This search sought the share of Ta replaced by Nb giving Li2TaO2 (P-3m1) a lattice parameter c of 5.94 Å, within 0.01 Å. All runs used PBEsol with VASP. Runs were possible only at 0, 33.3, 66.7 and 100 %.

The first run, at 100 %, gave 5.88 Å. The search opened at an extreme setting. The value there was under the target, so the next run moved inward to 66.7 %, which yielded 5.93 Å. This was within the tolerance, and the search for 5.94 Å ended after two runs.